An effective electron mass of 1.44 mₑ, to within 0.05 mₑ, is sought among 11 crystals that contain scandium. One candidate at a time is calculated with PBEsol in CP2K. Prior to these calculations, all structures were relaxed using r2SCAN. Earlier calculations have given the minimum direct gap for every candidate. These values are collected below.

```
candidate  structure  minimum direct gap (eV)
Lu2ScAlO6       I4/m                     3.56
ScAlO3          Imma                     3.45
LaScGa2O6      I-42m                     3.11
LuScAl2S6     P2_1/c                     1.04
MgSc2GeO6     P2_1/c                     4.44
Lu2ScAlO6       C2/m                     3.79
Sc2O3           Pbcn                     3.58
Ca2ScNbO6     P4/mmm                     1.41
LuScB2S6         R-3                     1.92
Sc3AlO6          R-3                     4.18
KScSn2O6        Amm2                     1.89
```

In earlier results for crystals that contain scandium, the minimum direct gap and the effective electron mass mostly rise together: a larger minimum direct gap is accompanied by a larger effective electron mass. The choice of candidates follows this trend. The search is begun with KScSn2O6, for which 0.22 mₑ is obtained. Too low a value calls for a larger minimum direct gap, and Sc3AlO6, with 4.18 eV, is calculated next, yielding 2.47 mₑ. By a straight line through the last two points, the target lies near a minimum direct gap of 3.13 eV. LaScGa2O6, with 3.11 eV, comes closest and gives 1.42 mₑ. The crystal looked for is thus identified, its result matching the target of 1.44 mₑ.